At which pressure does the density of Si2GeC (Pm) reach 3.75 g/cm³, within 0.01 g/cm³? This is answered here by calculations with PW91 in SIESTA. For reference, the available settings are 0, 1.5, 3 and 4.5 GPa, and no others.

A first run is made at 0 GPa. The result is 3.65 g/cm³.

The value so far is too low. Since pressure raises the density, the next run moves to 3 GPa, which gives 3.75 g/cm³. The value is now close enough to 3.75 g/cm³, and the search ends after two runs.